The task is to pick out, from 8 crystals of space group P3_221, one with a band gap of 1.2 eV within 0.1 eV. The candidates are calculated singly with PBEsol in the unnamed code.

Earlier calculations already give the volume per atom of each candidate, listed below.

```
candidate  volume per atom (Å³)
SiO2                     12.831
HgTe                     29.841
SiSe2                    24.697
SnO2                     16.672
SiS2                     21.009
HgS                      23.277
HgSe                     25.311
HgO                      16.485
```

For crystals of space group P3_221, past results suggest that a smaller band gap usually comes with a larger volume per atom. We pick candidates with that in mind.

1. First up is SiS2, with a band gap of 2.2 eV.
2. That is too high, so we moved to a crystal with a larger volume per atom: HgSe, at 25.311 Å³. It gives 0.6 eV.
3. Going by a linear estimate from the last two results, the target lies at a volume per atom of about 23.698 Å³. The best match left is HgS at 23.277 Å³, giving 1.2 eV.

With that, we have found the crystal we wanted, and no further candidates need checking.